The task was to find the biaxial strain in the (100) plane at which the minimum direct gap of Sr2NbAlO6 (P4/mmm) reached 1.042 eV, within 0.010 eV. This was determined with PBEsol calculations in GPAW. No runs could be made outside the settings -3, -2, -1 and 0 %.

At 0 %, the initial run yielded 1.111 eV. The initial setting was at one end of the range, and the result was too high. All remaining candidates lay on one side of it. The next run used -1 % and gave 1.038 eV. The search ended at -1 %, where 1.038 eV met the target. It required two runs in all. Interpolated between the runs, exactly 1.042 eV would have been reached at about -0.95 %.